Which of 13 bismuth-doped crystals has a substitution energy of 3.5 eV, within 0.1 eV? The substitution energy is calculated for one candidate at a time with PET-MAD-S 1.6 in UPET 0.3.1. Earlier calculations give the following distances to the site's neighbours for the candidates.

```
candidate,crystal structure,defect,mean distance to neighbours (Å)
CaMg7Si4,P-43m,"Bi-doped, cell of 24 atoms",2.857
ZnCd2HgTe4,I-4,"Bi-doped, cell of 32 atoms",3.039
TaCu3Te4,P-43m,"Bi-doped, cell of 32 atoms",2.700
AlGa2As3,Imm2,"Bi-doped, +0.75% biaxial strain in the (001) plane, cell of 30 atoms",2.651
Zn4Hg2Te3Se3,P3m1,"Bi-doped, cell of 36 atoms",2.661
Si9Ge,I-4,"Bi-doped, cell of 40 atoms",2.632
ZrSiC2,P6_3mc,"Bi-doped, cell of 32 atoms",2.193
InSnBrO3,Pmmm,"Bi-doped, cell of 24 atoms",2.311
Ga2Se3,Cc,"Bi-doped, cell of 50 atoms",2.685
MgHf2IN3,P4/mmm,"Bi-doped, cell of 28 atoms",2.383
NbSiC2,R3m,"Bi-doped, cell of 28 atoms",2.311
NiSi2,fluorite,"Bi-doped, cell of 24 atoms",2.511
Cs2SnI6,Fm-3m,"Bi-doped, cell of 36 atoms",3.085
```

The choice is guided by earlier results for bismuth-doped crystals, in which the substitution energy is mostly lower where the distance to the site's neighbours is larger.

1. The first calculation, of Bi-doped MgHf2IN3, yields 6.9 eV.
2. The value is too high. Bi-doped ZnCd2HgTe4 is calculated next, because its distance to the site's neighbours of 3.039 Å is larger. The result is 0.9 eV.
3. The last two results, joined by a straight line, point to a distance to the site's neighbours near 2.755 Å. Among those left, Bi-doped TaCu3Te4 at 2.700 Å is closest, and it gives 1.5 eV.
4. Since the value is too low, Bi-doped Si9Ge follows, with its smaller distance to the site's neighbours of 2.632 Å. The result is 1.4 eV.
5. The result for Bi-doped Si9Ge moved away from the target, against the rule of thumb, so distance to the site's neighbours is not the only factor. To raise the result, Bi-doped NiSi2, with a smaller distance to the site's neighbours of 2.511 Å, is calculated next: 3.5 eV.

This meets the target of 3.5 eV within the tolerance, so the crystal is the one looked for.